Among 13 crystals of space group P4/mmm, a crystal with a formation energy of −2.941 eV/atom (tolerance 0.100 eV/atom) is sought. Candidates are calculated one after the other with PW91 using SIESTA.

Values of the mean nearest-neighbour distance are available for all candidates from earlier calculations. They are set out in the following table.

```
candidate   mean nearest-neighbour distance (Å)
BaZrAl2O6                                  2.02
NiCu9Pt2                                   2.57
Ba2ZrSnO6                                  2.27
CdHg3Te3Se                                 3.02
ZnCdPt2                                    2.72
CaZrAl2O6                                  1.99
GaH2F                                      1.80
LaPd2As2                                   2.74
HgSnS2                                     2.83
CoCu9Pt2                                   2.57
Sr2ZrHfO6                                  2.25
MgZrAl2O6                                  1.97
SrZrAl2O6                                  2.00
```

The choice is guided by earlier results for crystals of space group P4/mmm, in which the formation energy is mostly higher where the mean nearest-neighbour distance is larger.

The first crystal calculated is ZnCdPt2, with a formation energy of −0.451 eV/atom.

As the value lies above the target, BaZrAl2O6 is selected, having a smaller mean nearest-neighbour distance of 2.02 Å. It gives −3.109 eV/atom.

Since the result is too low, a larger mean nearest-neighbour distance is required. The candidate Sr2ZrHfO6 (2.25 Å) gives −3.445 eV/atom.

With Sr2ZrHfO6, the distance to the target increases, so the mean nearest-neighbour distance cannot be the only relevant quantity. The search is carried on. As the value lies below the target, Ba2ZrSnO6 is selected, having a larger mean nearest-neighbour distance of 2.27 Å. It gives −2.944 eV/atom.

This crystal is accordingly taken as the one that was looked for, and no further crystals are examined.